**Matching a target Young's modulus within crystals that contain tin**

I search 8 crystals that contain tin for a Young's modulus of 216.8 GPa, within 6.0 GPa, calculating each candidate in turn with PBE in ABINIT.

The table gives the formation energy of each candidate, taken from earlier calculations.

```
candidate,structure,formation energy (eV/atom)
SnPbO3,cubic perovskite,-1.2823
Mg4SiSnO8,F-43m,-2.4336
SrSnO3,cubic perovskite,-2.1154
ScTaPd2Sn2,R3m,-0.5530
ScSnSe2I,I-4m2,-0.9116
BaSnO3,cubic perovskite,-2.1336
Si3Sn5,P-43m,0.1434
Si7Sn,P-43m,0.0811
```

For crystals that contain tin, earlier results link a higher formation energy to a lower value of Young's modulus in most cases. I pick candidates with this in mind.

1. I start with Si3Sn5, which gives 74.8 GPa.
2. Below the target. A crystal with a lower formation energy comes next, SrSnO3 with -2.1154 eV/atom, giving 214.6 GPa.

This is the crystal I was looking for, so the search ends here.